Calculations with r2SCAN+D3(BJ), run in the unnamed code, were used to find the biaxial strain in the (0001) plane that brings the minimum direct gap of WMoSe2S2 (P-6m2) to 0.789 eV, allowing a deviation of 0.010 eV. For this question the available runs cover -1, -0.5, 0, +0.5 and +1 % only.

At 0 %, the starting point, the calculation yields 0.654 eV. Since the result is too low and one run cannot indicate the direction, +1 % is tried next, with the result 0.538 eV. Taking a straight line through the previous two runs, the target falls at about -1.16 %, and the closest setting that can be used, -1 %, produces 0.789 eV. The result lies within the allowed deviation from the target, so the search ends after three runs.